Target: an electron affinity of 3.922 eV, within 0.030 eV. Candidates: 8 films that contain oxygen. Each is calculated with HSE06 in VASP 6.6.1, one at a time. Before these calculations, all structures had been relaxed with PBEsol. The table below lists the band gap of each candidate from earlier calculations.

| candidate | crystal structure | film | band gap (eV) |
|---|---|---|---|
| Ti3SO5(001) | – | 14 Å, S at the surface | 3.143 |
| In2O3(0001) | R-3c | 9.7 Å | 2.874 |
| GeO2(0001) | P3_221 | 9.5 Å | 5.209 |
| BiVO4(110) | I4_1/amd | 5.2 Å | 4.751 |
| TiO2(010) | Pnma | 7.5 Å | 4.880 |
| Ta2FeO6(100) | P4_2/mnm | 7.2 Å | 2.066 |
| SiO2(0001) | P3_221 | 7.3 Å | 5.358 |
| Ti2SO3(001) | – | 9 Å, S at the surface | 3.183 |

Among films that contain oxygen, earlier results link a larger band gap to a smaller electron affinity in most cases. We use this to choose.

First candidate: Ta2FeO6(100). Result: 4.651 eV. To bring the value down, a crystal with a larger band gap is chosen. This is TiO2(010) (4.880 eV), which gives 3.910 eV. This crystal matches the target. No further candidates are needed.